## Search for a target density among crystals that contain copper

The aim is to find, among 10 crystals that contain copper, a crystal whose density equals 14.47 g/cm³ to within 0.10 g/cm³. Candidates are evaluated successively by EAM calculations with LAMMPS. Known values of mean atomic mass for the candidates are given below.

| candidate | structure | mean atomic mass (u) |
|---|---|---|
| CoNiCu | I4mm | 60 |
| NiCu | R-3m | 61 |
| Co2NiCuPt2 | Pmn2_1 | 105 |
| Al3Cu4Ag3 | P3m1 | 66 |
| Co7Cu2Ag3 | P3m1 | 72 |
| TiAlCu | P3m1 | 46 |
| Co3NiCu8Ag4 | P3m1 | 73 |
| Al3Cu4 | C2/m | 48 |
| Al6CuPt2 | I4/mmm | 68 |
| Ti2CoCu | P4/mmm | 55 |

As earlier results for crystals that contain copper show, candidates whose mean atomic mass is higher usually have a density that is higher as well. The search is steered by this trend.

The initial candidate, CoNiCu, returns a density of 8.90 g/cm³. This result is too low, so a crystal with a higher mean atomic mass is chosen next: Co2NiCuPt2, with a mean atomic mass of 105 u. It gives 14.46 g/cm³. With this result, the desired crystal has been found after two runs in total.